Let's search 10 crystals with the cubic perovskite structure for one whose refractive index comes to 2.528, within 0.040, calculating one candidate at a time with PBE in VASP 6.6.1. So we start from what earlier calculations give for the band gap of each candidate:

```
candidate  band gap (eV)
BaZrO3               3.2
RbZnF3               3.6
BaLiF3               6.7
CsCaF3               6.9
NaZnF3               3.2
KNbO3                1.5
SrHfO3               3.7
SrTiO3               1.8
CaSnO3               1.4
KZnF3                3.6
```

Here is what guides the choice: among crystals with the cubic perovskite structure, a larger band gap mostly goes with a lower refractive index, going by earlier results.

1. The first candidate is BaZrO3, and it gives 2.207.
2. This undershoots. The search turns to KNbO3, whose band gap is smaller at 1.5 eV. The result is 2.558.

Here we have it: this crystal is the one we wanted.